Calculations with GPAW at the PBE+D3(BJ) level were used to find the biaxial strain in the (010) plane for which the density of ZrCl4 (P2/c) lies within 0.008 g/cm³ of 2.884 g/cm³. Only a fixed set of settings could be run, namely -2.4, -1.2, 0, +1.2 and +2.4 %.

At 0 %, the first calculation yielded 2.841 g/cm³. It is known that stretching a crystal usually lowers its density. Because the current value was too low, this pointed to -2.4 % as the next setting, and the run there gave 2.923 g/cm³. A straight line through the last two runs reaches the target at about -1.3 %. The nearest available setting is -1.2 %, and it gave 2.883 g/cm³. The result meets the target of 2.884 g/cm³ within the tolerance, which ended the search after three runs.